**Which of the crystals of four elements reaches the wanted Drude plasma energy?**

The goal is a Drude plasma energy of 3.206 eV, within 0.100 eV, among 12 crystals of four elements. We calculate candidates one by one with PBEsol in the unnamed plane-wave code.

The table below lists the Fermi velocity of each candidate from earlier calculations.

```
candidate         mean Fermi velocity (×10⁵ m/s)
HfTiPC (P4/mmm)                            5.812
TiTaRuW (F-43m)                            4.725
AlWMoC (P3m1)                              3.466
NbAlCoRh (P4mm)                            4.270
NbAlRhW (P4mm)                             3.010
ZrNbCN (R3m)                               6.773
TaAlNiCu (P4mm)                            4.528
HfTiAsC (P4/mmm)                           5.446
TiAgRuW (P4mm)                             3.432
TiTaAlW (P4mm)                             2.859
TiCuRhW (P4mm)                             2.705
TaAlCN (P3m1)                              2.585
```

Among crystals of four elements, a higher Fermi velocity mostly goes with a higher Drude plasma energy, according to earlier results. This guides which candidate we try. We begin with HfTiPC and obtain a Drude plasma energy of 5.183 eV. Too high, so we pick AlWMoC, with a lower Fermi velocity of 3.466 ×10⁵ m/s, and get 4.188 eV. Since the value is too high, we try TaAlCN, which has a lower Fermi velocity (2.585 ×10⁵ m/s). It gives 2.915 eV. From the last two points, a straight line gave about 2.786 ×10⁵ m/s for the Fermi velocity at the target. TiTaAlW, with 2.859 ×10⁵ m/s, was nearest among those left and gave 3.044 eV. Fitting a straight line to the last two results gives about 3.203 ×10⁵ m/s for the Fermi velocity. The closest candidate left is NbAlRhW (3.010 ×10⁵ m/s), which yields 4.169 eV. After five runs, no remaining candidate has a Fermi velocity between 2.859 ×10⁵ m/s and 3.010 ×10⁵ m/s, which is where the results and the search rule put the wanted crystal. The closest result comes from TiTaAlW, with 3.044 eV.